**Screening crystals that contain gallium for a target volume per atom**

This entry follows a search through 11 crystals that contain gallium for a volume per atom of 26.192 Å³, within 0.700 Å³. Each candidate is calculated in turn with LDA, using CP2K.

The table below gives the known mean atomic mass of each candidate.

| candidate | mean atomic mass (u) |
|---|---|
| Ga2InBi2P (P3m1) | 117.2 |
| Sc2GaInO6 (P-3m1) | 37.0 |
| Ga2InSb2P (P3m1) | 88.1 |
| Ga2Cu2Se3S (C2) | 66.9 |
| Ga2TeSe (P6_3mc) | 86.5 |
| Ga2Te5 (I4/m) | 111.1 |
| Al3GaSb4 (Pm) | 79.7 |
| AlGaB2N4 (P3m1) | 21.8 |
| Al2Ga3P5 (R3m) | 41.8 |
| YScGa2N4 (Cm) | 41.2 |
| LaGa2Ni (Cmmm) | 84.3 |

In earlier results for crystals that contain gallium, the ones with a higher mean atomic mass have mostly had a larger volume per atom too. We use this to pick the next candidate. The search begins with YScGa2N4, at 11.165 Å³. Since that is too low, we pick Ga2Te5, whose mean atomic mass is higher at 111.1 u. Its result is 29.952 Å³. Going by a linear estimate through the last two results, the target needs a mean atomic mass of about 97.1 u. Next is Ga2InSb2P, closest at 88.1 u, which gives 26.911 Å³. The last two results, joined by a straight line, point to a mean atomic mass near 82.7 u. Of the remaining crystals, LaGa2Ni fits best (84.3 u). Its result is 18.730 Å³. The result is below the target, so the next candidate should have a higher mean atomic mass. Ga2TeSe, with 86.5 u, comes out at 26.580 Å³. This crystal is the one we were after, and the search ends.